Determination of the pressure at which Hf4CN2 (Cmme) attains a target lattice parameter b

For Hf4CN2 (Cmme), the pressure giving a lattice parameter b of 9.0078 Å, with a tolerance of 0.0070 Å, was searched for. The calculations were carried out at the PET-OMAD-S level using UPET. The accessible settings are restricted to 0, 2.5, 5 and 10 GPa, and no runs are possible at any other value.

Initially, 5 GPa was used, and 8.9526 Å was obtained.
A value that is too low has been obtained up to this point. Since pressure usually shortens the lattice parameters, the setting 0 GPa is selected next, and the result is 9.0212 Å.
With the target lying between the results for 0 GPa and 5 GPa, the next calculation was performed at 2.5 GPa, which gave 8.9863 Å.
No setting reaches the target within the tolerance. The target of 9.0078 Å lies between the results for the neighbouring settings 0 GPa and 2.5 GPa, but neither result is close enough. The closest is obtained with 0 GPa, at 9.0212 Å. A straight line between the two results reaches the target at about 1.0 GPa.